Dependence of the maximum atomic spin moment of ZnFeCoSi (F-43m) on pressure

Calculations with PBE, performed in SIESTA, were used to establish at which pressure the maximum atomic spin moment of ZnFeCoSi (F-43m) came to 2.58 μB within a tolerance of 0.01 μB. Only the settings 0, 3, 6 and 9 GPa were accessible to the calculations.

Starting at 0 GPa, the calculation gave a value of 2.62 μB. Because the opening run sat at an extreme of the range and its result exceeded the target, the search continued from the one side left open. Setting 3 GPa was tried next and yielded 2.58 μB. This met the target of 2.58 μB within the tolerance, and no further runs were made.